Which of 13 crystals that contain silicon has a minimum direct gap of 1.04 eV, within 0.10 eV? We calculate the minimum direct gap for one candidate at a time, with PBE in VASP.

The mean nearest-neighbour distance of every candidate is known from earlier calculations. Here they are.

| candidate | structure | mean nearest-neighbour distance (Å) |
|---|---|---|
| ZrSi3O8 | R3m | 1.65 |
| Si3N4 | P6_3/m | 1.74 |
| SiGeSnSe6 | Cc | 2.37 |
| Si5C2 | Imma | 1.88 |
| Ag2SiF6 | Fm-3m | 1.96 |
| BaLi2Si4 | Ima2 | 2.62 |
| Mg4SiSnO8 | C2/m | 1.91 |
| SiSbAsO7 | P6_3 | 1.76 |
| Hf2SiGeO8 | Cmm2 | 1.89 |
| Si9Sn | I-4 | 2.39 |
| Zr2PdPtSiGe | Pmm2 | 2.65 |
| MgSiO3 | R-3 | 1.83 |
| Zr2TiSiO8 | Cmm2 | 1.91 |

We choose the next candidate with a rule from earlier results. For crystals that contain silicon, the minimum direct gap is mostly smaller when the mean nearest-neighbour distance is larger.

Our first choice is Zr2TiSiO8. The calculated minimum direct gap is 2.15 eV. This lies above the target. So we move to a larger mean nearest-neighbour distance. Ag2SiF6 has 1.96 Å and gives 2.68 eV. This goes against our guide. The result for Ag2SiF6 is further from the target. Clearly the mean nearest-neighbour distance does not decide everything. The search goes on. As the result exceeds the target, the next candidate has a larger mean nearest-neighbour distance. This is SiGeSnSe6, at 2.37 Å, which gives 1.22 eV. A linear estimate through the two most recent results gives a mean nearest-neighbour distance of about 2.42 Å. Of the candidates still available, Si9Sn lies nearest at 2.39 Å, and its result is 1.20 eV. Too high. We need a larger mean nearest-neighbour distance, so we take BaLi2Si4 (2.62 Å). It gives 1.01 eV. With this crystal the search is complete.